The task is to find, among 11 crystals of space group Pna2_1, a crystal with a band gap of 2.724 eV, to within 0.200 eV. Each candidate is calculated separately with r2SCAN in VASP 6.6.1.

Known values of the formation energy from earlier calculations are given for all candidates in the table below.

| candidate | formation energy (eV/atom) |
|---|---|
| MgZnO2 | -2.299 |
| Sc2O3 | -3.795 |
| ZnGeN2 | -0.371 |
| LiGaO2 | -2.252 |
| LiInSe2 | -1.058 |
| LiGaSe2 | -1.066 |
| LiAlO2 | -3.027 |
| TiWC | -0.543 |
| InAgS2 | -0.579 |
| MgCl2 | -2.050 |
| MgGeAs2 | -0.361 |

For crystals of space group Pna2_1, earlier results link a higher formation energy to a smaller band gap in most cases. The choice of candidates follows this rule.

1. First we calculate MgCl2: the band gap is 5.966 eV.
2. We need a lower value and therefore a higher formation energy. The next candidate, MgGeAs2 (-0.361 eV/atom), yields 1.274 eV.
3. A straight line through the last two results puts the target at a formation energy of about -0.883 eV/atom. Of those left, LiInSe2 comes nearest (-1.058 eV/atom), and it gives 2.189 eV.
4. Drawing a straight line through the last two results gives a formation energy of about -1.466 eV/atom for the target. Next, then, is LiGaSe2 (-1.066 eV/atom), with 2.732 eV.

The search ends with this crystal, which meets the target after four runs.